The target was a minimum direct gap of 1.18 eV, within 0.10 eV, among 14 crystals of space group Pmmm that contain bromine. Each candidate was calculated separately with PBEsol in VASP 6.6.1. For all candidates, the mean atomic mass had been known in advance:

| candidate | mean atomic mass (u) |
|---|---|
| NaCdHBr2 | 59 |
| Cs2SnPbIBr5 | 112 |
| RbKBrF | 56 |
| CsGeI2Br | 108 |
| NaZnHBr2 | 50 |
| Ca6As2Br3Cl3 | 53 |
| CsCaI2Br | 101 |
| Cs2Pb2Br3Cl3 | 103 |
| Tl2SnPbIBr5 | 126 |
| NaMgHBr2 | 42 |
| RbMgHBr2 | 54 |
| Rb2CaSnIBr5 | 86 |
| MgAgHBr2 | 59 |
| CsPbIBrCl | 116 |

The choice of candidates followed earlier results for crystals of space group Pmmm that contain bromine, in which a higher mean atomic mass mostly came with a smaller minimum direct gap.

First, CsGeI2Br was calculated, giving 1.67 eV. The value lay above the target. Tl2SnPbIBr5, with a higher mean atomic mass of 126 u, was calculated next and gave 0.46 eV. The linear estimate from the last two results pointed to a mean atomic mass of about 115 u, and CsPbIBrCl, whose mean atomic mass was 116 u, came closest of the remaining crystals. It gave 1.29 eV. After three runs, the search was closed with no crystal found. The guiding rule and the earlier results placed the mean atomic mass of the wanted crystal between 116 u and 126 u. No candidate left to try lay in this interval. The nearest value obtained was 1.29 eV, for CsPbIBrCl.